Calculations with LDA, done in CP2K 2026.2, are used to find the pressure at which the mean nearest-neighbour distance of TiAl6Ni (C2/m) comes to 2.553 Å, within a tolerance of 0.002 Å. For reference, the available settings are 0, 2.5, 5 and 10 GPa, and no others.

The search starts at 2.5 GPa, with a result of 2.559 Å. The value so far is too high. Since pressure usually brings the atoms closer together, the next run moves to 10 GPa, which gives 2.535 Å. The last two points define a straight line that meets the target at about 4.4 GPa. At 5 GPa, the closest available setting, the value is 2.552 Å. With this, the target of 2.553 Å is reached within the tolerance, and no further runs are needed.